# Matching a wanted ionisation energy among films that contain nitrogen

Using HSE06@PBE in GPAW 26.7.0, we calculate the ionisation energy of 11 films that contain nitrogen one by one until one reaches 6.56 eV within 0.09 eV. Relaxation of the structures was done earlier, with LDA. For each candidate, the band gap from earlier calculations is listed below.

```json
[
  {"candidate": "Ga3AlN4(010)", "crystal structure": "Cm", "film": "4.7 Å", "band gap (eV)": 2.76},
  {"candidate": "SiGeN2O(100)", "crystal structure": "P2_1", "film": "9.5 Å", "band gap (eV)": 4.58},
  {"candidate": "Y2Ga5In3N10(11-20)", "crystal structure": "–", "film": "8 Å, Y at the surface", "band gap (eV)": 2.30},
  {"candidate": "AlN(110)", "crystal structure": "zinc blende", "film": "9.2 Å", "band gap (eV)": 3.99},
  {"candidate": "Ge3N4(0001)", "crystal structure": "P6_3/m", "film": "7.7 Å", "band gap (eV)": 2.03},
  {"candidate": "Zr2SN2(11-20)", "crystal structure": "P6_3/mmc", "film": "7.1 Å", "band gap (eV)": 2.69},
  {"candidate": "GaInN2(11-20)", "crystal structure": "P3m1", "film": "5.0 Å", "band gap (eV)": 1.66},
  {"candidate": "Os2P2NCl(010)", "crystal structure": "Pc", "film": "5.6 Å", "band gap (eV)": 0.70},
  {"candidate": "Si3N4(0001)", "crystal structure": "–", "film": "7 Å, N at the surface", "band gap (eV)": 3.30},
  {"candidate": "SiGeSnN4(010)", "crystal structure": "P2_1/m", "film": "7.8 Å", "band gap (eV)": 1.26},
  {"candidate": "SrHfN2(11-20)", "crystal structure": "R-3m", "film": "4.9 Å", "band gap (eV)": 1.17}
]
```

The choice is guided by earlier results for films that contain nitrogen: there, a larger band gap mostly means a higher ionisation energy.

Starting with Ga3AlN4(010), we obtain an ionisation energy of 6.30 eV.

Below target. The next candidate, AlN(110), has a larger band gap of 3.99 eV and gives 6.58 eV.

This crystal fits the target within tolerance, so the search stops here.